The thickness of a film with (11-20) faces required for a given work function of BaSi2 (CdI2 type)

The aim is to establish the thickness of a film with (11-20) faces for which the work function of BaSi2 (CdI2 type) lies within 0.01 eV of 3.08 eV. To this end, runs at several settings were made with PBE in the unnamed plane-wave code. It should be understood that results can be obtained solely at 4.1, 6.1, 8.2 and 10.2 Å.

The first run, at 6.1 Å, gives 3.13 eV.

As the result is too high and its dependence on the setting is not yet known, a second run is carried out at 8.2 Å. The value obtained is 3.07 eV.

The deviation from the target is within the tolerance, and the search ends here.